**The transverse speed of sound across crystals with the half-Heusler structure: a search for a set value**

The task is to find which of 12 crystals with the half-Heusler structure has a transverse speed of sound of 2.135 km/s, within 0.060 km/s. The transverse speed of sound is calculated for one candidate at a time with WC in GPAW.

The volume per atom of each candidate is known from earlier calculations and is listed below.

```
candidate  volume per atom (Å³)
ScNiBi                    19.56
ScPdP                     17.44
ScNiSb                    18.31
ZrNiSn                    18.65
ScPdAs                    18.59
ScNiP                     14.81
HfNiGe                    16.29
HfNiSn                    18.43
TiInAu                    20.41
ZrCoP                     15.01
ZrCoAs                    16.07
HfInAu                    21.82
```

Among crystals with the half-Heusler structure, a larger volume per atom has in earlier results mostly gone with a lower transverse speed of sound, and the choice is made accordingly. The first candidate is ZrCoP, with a calculated transverse speed of sound of 3.661 km/s. Since the value exceeds the target, the search moves to a larger volume per atom and takes TiInAu (20.41 Å³). Its result is 2.164 km/s. This lies within the tolerance, which identifies this crystal as the one sought.